### Searching crystals of space group I4/mmm that contain cobalt for a wanted density

Which of 9 crystals of space group I4/mmm that contain cobalt has a density of 6.7 g/cm³, within 0.1 g/cm³? We calculate the density for one candidate at a time with MACE-MPA-0 in MACE 0.3.16. We already know the mean atomic mass of each candidate, collected in the table below.

| candidate | mean atomic mass (u) |
|---|---|
| Fe2Co3 | 57.7 |
| Mn3Ga2Co6Si | 57.2 |
| YCo2Ge2 | 70.4 |
| V7Co | 51.9 |
| Mn2FeCo5 | 57.5 |
| TaCo3 | 89.4 |
| Mn3GaCo4 | 58.8 |
| MnCo5Ni2 | 58.4 |
| Al8Co4Ni2PtRh | 54.2 |

For crystals of space group I4/mmm that contain cobalt, a higher mean atomic mass has mostly gone along with a higher density in earlier results. That trend guides which candidate to try.

The search opens with Al8Co4Ni2PtRh, and its density is 7.3 g/cm³. Too high, so a lower mean atomic mass is called for. The next choice is V7Co, at 51.9 u, and it yields 6.7 g/cm³. So this crystal is the one sought, found in two runs.